# Finding the strain along [110] under uniaxial stress at which LaAlO3 (cubic perovskite) reaches a chosen mean nearest-neighbour distance

This part asks at which strain along [110] under uniaxial stress the mean nearest-neighbour distance of LaAlO3 (cubic perovskite) comes to 2.060 Å, with a tolerance of 0.003 Å. To answer this, calculations were run with PBE in GPAW 26.7.0. No settings other than -3, -1.5, 0, +1.5 and +3 % can be used in the calculations.

A first run is made at 0 %, and it gives 2.068 Å. Because stretching a crystal usually moves its atoms apart, and the value at this point is too high, it makes sense to move to −3 %. This run gave 2.041 Å. Drawing a straight line through the last two results puts the target at about −0.9 %. The closest available setting is −1.5 %, and there the value is 2.054 Å. Between −1.5 % and 0 % there are no further settings to try, and the target of 2.060 Å lies between their results without either being within the tolerance. The closest result is 2.054 Å, obtained with −1.5 %. A straight line between the two points crosses the target at about −0.9 %.

Below, the runs are shown together in one table, in the same order as they were carried out.

| strain (%) | mean nearest-neighbour distance (Å) |
|---|---|
| 0 | 2.068 |
| −3 | 2.041 |
| −1.5 | 2.054 |